The aim here is to find the strain along a shortest lattice vector under uniaxial stress for which TiBr2 (single layer) has a minimum direct gap of 0.35 eV, to within 0.01 eV. Calculations were carried out with VASP at the PBEsol level. Runs are available at -1.2, 0, +1.2 and +2.4 % and at no other settings.

We began at 0 %, which yields 0.40 eV. Since the first value is above the target and its dependence on the setting is not yet known, a second run at -1.2 % was made. The result is 0.45 eV.

A linear estimate based on the last two points places the target near +1.2 %. We therefore ran at +1.2 %, the closest setting available, and obtained 0.35 eV. As this falls within the tolerance, the search stops, having taken three runs in total.